The target is a substitution energy of 5.7 eV, within 0.3 eV, and the candidates are 8 antimony-doped crystals. Calculations with PBEsol in Quantum ESPRESSO 7.5 are run for one of them at a time.

Earlier calculations give the change in volume per atom of each candidate, as listed below.

```
candidate,crystal structure,defect,change in volume (%)
C,diamond,"Sb-doped, +0.5% biaxial strain in the (111) plane, cell of 32 atoms",4.6
TaAs,I4_1md,"Sb-doped, cell of 36 atoms",1.1
SiGeSn2O8,Cmmm,"Sb-doped, cell of 48 atoms",2.5
SiSn7,P-43m,"Sb-doped, cell of 32 atoms",2.3
Mg2ZnO3,P-3m1,"Sb-doped, +1.2% biaxial strain in the (0001) plane, cell of 24 atoms",4.5
SrAl2InAs,P3m1,"Sb-doped, cell of 30 atoms",1.5
NiSi2,fluorite,"Sb-doped, cell of 24 atoms",4.2
AlGaInP3,Imm2,"Sb-doped, cell of 30 atoms",2.2
```

In earlier results for antimony-doped crystals, the change in volume per atom and the substitution energy mostly rise together: a larger change in volume per atom tends to come with a higher substitution energy. This informs which candidate we take.

The first candidate is Sb-doped C, and its substitution energy comes out as 15.0 eV. That is too high, so we turn to a crystal with a smaller change in volume per atom: Sb-doped AlGaInP3, whose change in volume per atom is 2.2 %. It gives 1.0 eV. We are below the target, so we move to a larger change in volume per atom and take Sb-doped NiSi2 (4.2 %). The result is 1.9 eV. Since the value is too low, we pick a candidate with a larger change in volume per atom. That is Sb-doped Mg2ZnO3, at 4.5 %, which yields 7.9 eV. Let us take stock. The results so far, read together with the guiding rule, place the wanted change in volume per atom between 4.2 % and 4.5 %, with 5.7 eV as the aim. No candidate we have not yet tried falls inside that window, so the search stops here. The nearest we came was 7.9 eV, for Sb-doped Mg2ZnO3.